**Tuning of RuTe2 (Pa-3) toward a target lattice parameter a by means of the share of Te replaced by Se**

For RuTe2 (Pa-3), the share of Te replaced by Se is sought at which a lattice parameter a of 6.1219 Å is obtained, with a tolerance of 0.0200 Å. All runs were carried out with PET-OMat-S in UPET. Only the settings 0, 37.5, 50, 75 and 100 % could be sampled in the runs.

At 50 %, a value of 6.2358 Å is obtained. A second run is required because the first value lies above the target and a single point does not indicate the direction. At 37.5 %, 6.2955 Å is obtained.

The straight line through the two latest values crosses the target at roughly 74 %. Accordingly, 75 % is chosen as the nearest available setting, and 6.1240 Å is obtained. With 6.1240 Å at 75 %, the target is met. In total, three runs were required.

The calculations discussed in this section are collected below, listed in the order in which they were made.

| share replaced (%) | a (Å) |
|---|---|
| 50 | 6.2358 |
| 37.5 | 6.2955 |
| 75 | 6.1240 |